Which of 8 crystals that contain germanium has a minimum direct gap of 0.5 eV, within 0.1 eV? We answer this by calculating the minimum direct gap of one candidate after another with vdW-DF-cx in SIESTA 5.4.2. The crystal structures had been relaxed with rVV10 before these calculations. The candidates and their known mean atomic mass are as follows.

```
candidate,mean atomic mass (u)
Lu2Ge2O5 (P-3m1),63.9
GeBi2Sb2Se7 (P3m1),107.2
Sc2GeTe2S2 (R3m),68.8
GeBi2Sb2Te7 (P3m1),135.6
GeSn3O4 (Cm),61.6
GeBi2Sb2S7 (P3m1),79.9
GeBi3SbS7 (P3m1),87.1
In2Ge2O5 (P-3m1),50.5
```

Earlier results for crystals that contain germanium link a higher mean atomic mass to a smaller minimum direct gap in most cases, and the candidates are chosen accordingly.

The first candidate is Lu2Ge2O5, with a calculated minimum direct gap of 0.9 eV.

Since the result exceeds the target, the next candidate has a higher mean atomic mass. This is GeBi3SbS7 (87.1 u), which gives 0.5 eV.

The value for GeBi3SbS7, 0.5 eV, meets the target of 0.5 eV after two runs.